### Search over share of In replaced by Ga for a chosen volume per atom in InAs (zinc blende)

This section records a search for the share of In replaced by Ga that brings the volume per atom of InAs (zinc blende) to 23.827 Å³, with a tolerance of 0.300 Å³. All runs use PBEsol in VASP 6.6.1. Calculations are available only at the following settings: 0, 25, 50, 75 and 100 %.

Starting at 25 %, the result is 26.815 Å³.
Too high so far. To find out which way to move, a second run is made at 50 %, and it yields 25.406 Å³.
On a straight line through the two latest runs, the target falls at about 78 %. At 75 %, the nearest setting, the value is 23.992 Å³.
That is close enough to 23.827 Å³, and no further runs are made. In total three runs were needed.